The search covers 11 crystals of two elements and stops at one whose effective hole mass is 0.791 mₑ, within 0.040 mₑ. Calculations use r2SCAN+D3(BJ)-ATM in the unnamed code, one candidate per run. The table below collects the minimum direct gap of all candidates, as obtained in earlier calculations.

| candidate | minimum direct gap (eV) |
|---|---|
| InS (P6_3mc) | 1.3 |
| AlS (P6_3mc) | 2.8 |
| Sn2O3 (C2/m) | 2.3 |
| Ga4C3 (R-3m) | 1.5 |
| MgCl2 (R-3m) | 6.5 |
| ThO2 (fluorite) | 5.0 |
| GaS (P6_3mc) | 2.3 |
| ZnO (wurtzite) | 1.2 |
| MgS (P6_3mc) | 4.2 |
| Cu2S (P4_32_12) | 1.2 |
| AlCl3 (C2/m) | 5.9 |

Earlier results for crystals of two elements show that those with a larger minimum direct gap mostly have a larger effective hole mass. The search uses this to choose the next candidate. The search starts with GaS, which gives 0.502 mₑ. Too low. The next candidate, MgS, has a larger minimum direct gap of 4.2 eV and gives 0.816 mₑ. With this value inside the tolerance, the crystal is the one sought, and the workflow finishes after two runs.